Among 14 crystals that contain scandium, we calculate the longitudinal speed of sound of one candidate at a time with MACE-MPA-0 in MACE, looking for one within 0.100 km/s of 6.990 km/s.

The table below gives the mean atomic mass, which is known for all candidates:

| candidate | structure | mean atomic mass (u) |
|---|---|---|
| La2ScAlO6 | P4/mmm | 44.6 |
| ScAl2GaSe6 | R3 | 64.2 |
| Sc3Zn2InO8 | R-3m | 36.3 |
| Lu2ScGaS6 | P-6m2 | 65.7 |
| Sc2CoPb | P4/mmm | 89.0 |
| YScO3 | R-3 | 36.4 |
| Sc3Zr3FeTe2 | Amm2 | 80.0 |
| YScB4 | Immm | 29.5 |
| Sc2AlCo | P4/mmm | 44.0 |
| Sc2AlGa3N6 | P31m | 34.2 |
| ScTaGa2Pt2 | Pmc2_1 | 125.9 |
| ScAs | rock salt | 59.9 |
| YSc2Al2P5 | R3m | 38.8 |
| ScZnTl | P6_3/mmc | 104.9 |

Previous results give us a rule of thumb for crystals that contain scandium. When their mean atomic mass is higher, their longitudinal speed of sound is mostly lower, and this guides the choice.

Our first calculation, for Lu2ScGaS6, gives 4.734 km/s.

That falls short of the target, which points to a lower mean atomic mass. The choice is Sc2AlGa3N6, with a mean atomic mass of 34.2 u, and it comes out at 7.143 km/s.

Drawing a straight line through the last two points suggests a mean atomic mass of roughly 36.2 u. The nearest remaining candidate is Sc3Zn2InO8 (36.3 u), which gives 6.976 km/s.

This crystal fits the target of 6.990 km/s, and the search ends here.